Search among crystals of four elements for a target Debye temperature

Aim of this series: pick out, from 11 crystals of four elements, a crystal with a Debye temperature of 408 K within 5 K, calculating one candidate at a time with SevenNet-0 in SevenNet 0.13.0.

The volume per atom of each candidate was already known from earlier calculations:

| candidate | structure | volume per atom (Å³) |
|---|---|---|
| MgAl4CdO8 | F-43m | 10.31 |
| Nb2GaInO8 | P2 | 11.86 |
| LiHf2InO6 | R3 | 12.48 |
| Mg2Zn2CdO5 | Imm2 | 13.18 |
| CdSi2SnO7 | C2 | 12.40 |
| CsRbCl2O6 | R3m | 20.52 |
| Sr3Hf2NbO9 | P4/mmm | 14.07 |
| BaGe2PbO6 | P4/mmm | 12.25 |
| TaNbIn2O8 | P2 | 12.58 |
| NdCN2F | Cmcm | 12.99 |
| Al5AsP2N2 | R3m | 16.63 |

For crystals of four elements, earlier results showed volume per atom and Debye temperature moving in opposite directions: where the volume per atom was larger, the Debye temperature was mostly lower. The candidates were chosen accordingly.

A first calculation on NdCN2F gave a Debye temperature of 364 K.

Too low, so a crystal with a smaller volume per atom was taken next: Nb2GaInO8 (volume per atom 11.86 Å³). It gave 446 K.

From a straight line through the last two points, the target lay at a volume per atom of about 12.38 Å³. CdSi2SnO7, at 12.40 Å³, was the closest match left, and it gave 491 K.

Against the rule of thumb, the value for CdSi2SnO7 moved further from the target. So the volume per atom was not the only factor, and the search continued. To bring the value down toward the target, a larger volume per atom was tried: TaNbIn2O8, at 12.58 Å³, which gave 409 K.

Its result lay within the tolerance, so this was the crystal looked for. The search ended after four runs.